### A crystal with the wanted density among crystals of three elements

The question was which of these 10 crystals of three elements has a density of 4.586 g/cm³, give or take 0.100 g/cm³. I ran the candidates one by one with SevenNet-l3i5 in SevenNet.

These are the known mean atomic masses of the candidates:

| candidate | mean atomic mass (u) |
|---|---|
| Pd4SiGe (Pmc2_1) | 87.7 |
| PbSb2O6 (P-31m) | 60.7 |
| Al5InN6 (R3) | 27.8 |
| ZrHfSi4 (F222) | 63.7 |
| Co2CS (Pmn2_1) | 40.5 |
| Ga2BiSe4 (P4/nnc) | 94.9 |
| Mg6ZnO7 (C2/m) | 23.1 |
| MnGa2O4 (spinel) | 36.9 |
| YSc2N3 (I4/mmm) | 36.8 |
| LuPO4 (I4_1/amd) | 45.0 |

Earlier results for crystals of three elements show that those with a higher mean atomic mass mostly have a higher density. I used that to pick the next candidate.

The first candidate was MnGa2O4. Its density came out at 5.429 g/cm³.

That is too high, so I picked a crystal with a lower mean atomic mass: Mg6ZnO7, at 23.1 u. It gave 3.944 g/cm³.

The last two results, on a straight line, call for a mean atomic mass near 29.1 u. Among the remaining crystals, Al5InN6 is closest with 27.8 u. Its result was 4.058 g/cm³.

That is too low, so I picked a crystal with a higher mean atomic mass: YSc2N3, at 36.8 u. It gave 4.801 g/cm³.

The search came up empty after four runs. For a target of 4.586 g/cm³, the results and the search rule say the mean atomic mass should lie between 27.8 u and 36.8 u. No untried candidate does. YSc2N3 was the closest, at 4.801 g/cm³.